## Finding the right shear strain between [100] and [010] for a chosen mean nearest-neighbour distance in HfPd2PtGe2 (P2/m)

For HfPd2PtGe2 (P2/m), the aim is a mean nearest-neighbour distance of 2.6255 Å, within 0.0009 Å. The question is what shear strain between [100] and [010] gets there, and PET-OMAD-S calculations in UPET 0.3.1 answer it. Here the choice is restricted: a run can be set up at 0, +1.2, +2.4 and +3.6 %, but nowhere else.

A first calculation is made at 0 %. It returns 2.6305 Å.

With the first run at a limit of the range and its value too high, the remaining candidates all lie on one side. Trying +1.2 % next gives 2.6258 Å.

With that, the target of 2.6255 Å is met within the tolerance after two runs.